Which of 12 crystals of four elements had an entropy at 298 K of 32.0 J/(K·mol of atoms), to within 0.7 J/(K·mol of atoms), was determined by calculating one candidate at a time with PET-OMAD-S in UPET 0.3.1.

Values of the mean nearest-neighbour distance, taken from earlier calculations, were available for all candidates and are listed below.

| candidate | mean nearest-neighbour distance (Å) |
|---|---|
| Al2GaSb2P (P3m1) | 2.5063 |
| Tl2Bi2TeSe3 (Cm) | 3.0149 |
| BaSrMo2O8 (I-4) | 1.9213 |
| Sc6In2CN (Fm-3m) | 2.4099 |
| Al2GaInN4 (P-42m) | 1.9461 |
| K3NaMg4Sb4 (I4mm) | 3.1056 |
| Na2In2SeS3 (Cm) | 2.7050 |
| Mg4Cu4SnSb3 (P-43m) | 2.6587 |
| SrGaSnH (P3m1) | 2.1766 |
| AlInCu2Te4 (I-4) | 2.5995 |
| MgCdSeS (P3m1) | 2.5159 |
| GaInBP3 (P3m1) | 2.1936 |

In earlier results for crystals of four elements, those with a larger mean nearest-neighbour distance had mostly shown a higher entropy at 298 K. The candidates were selected on this basis.

Calculation began with Sc6In2CN, whose entropy at 298 K came out at 25.8 J/(K·mol of atoms). Since the value was below the target, the search moved to a larger mean nearest-neighbour distance with Mg4Cu4SnSb3, at 2.6587 Å, which gave 34.1 J/(K·mol of atoms). From the last two results, a straight line gave a mean nearest-neighbour distance of roughly 2.5958 Å for the target. AlInCu2Te4, with 2.5995 Å, was nearest among those left and gave 41.0 J/(K·mol of atoms). The result for AlInCu2Te4 moved away from the target, against the rule of thumb, so the mean nearest-neighbour distance was not all that counted. The search went on. A result that high called for a smaller mean nearest-neighbour distance. The next candidate, Al2GaSb2P, with a mean nearest-neighbour distance of 2.5063 Å, gave 31.8 J/(K·mol of atoms). The target was met by Al2GaSb2P, at 31.8 J/(K·mol of atoms), after four runs.